Our task is to find, among 13 crystals of three elements, a crystal with a bulk modulus of 49 GPa, within 8 GPa. Each candidate gets its own PET-OMat-S calculation in UPET.

The table below collects the volume per atom of each candidate, as earlier calculations give it.

```
candidate     structure  volume per atom (Å³)
ZrHf4N5          I4/mmm                 11.75
CuPdSn8            C222                 24.97
WMoO6              Cmmm                 15.41
Si8Ge5C3             Cm                 17.02
AlMoC2            P-6m2                 11.64
GaIrRe6          P4/nmm                 15.06
Co4RuSi10          R-3m                 13.30
LiGaGe     half-Heusler                 18.08
HfNb3O8            C2/m                 12.46
ScBiN2             C2/m                 14.34
NiAgIr2            P3m1                 14.46
Sc2AlN3          I4/mmm                 10.67
CoPdPt             P3m1                 14.18
```

Here the volume per atom helps us. For crystals of three elements, earlier results show that a larger volume per atom mostly means a lower bulk modulus, so we pick candidates accordingly.

1. We begin with NiAgIr2 and get 212 GPa.
2. That is too high, so we pick a crystal with a larger volume per atom: CuPdSn8, at 24.97 Å³, which gives 47 GPa.

So this is the crystal we are looking for, and we stop after two runs.